For Al2SbP (R3m), the thickness of a film with (11-20) faces is sought at which the mean nearest-neighbour distance comes to 2.4218 Å (within 0.0009 Å). Calculations with PET-MAD-S 1.6+D3(BJ) in UPET were used for this. Only a fixed set of settings can be used for the runs, namely 4.1, 6.2, 8.2 and 10.3 Å.

A first calculation was made at 4.1 Å, giving 2.3835 Å. A result that is too low at the edge of the range leaves only one direction open. Accordingly, 6.2 Å was chosen next, giving 2.4155 Å.

The change was in the right direction but too small, so the next run was made further on, at 10.3 Å. This gives 2.4216 Å. The result is close enough to the target of 2.4218 Å, and three runs were needed in total.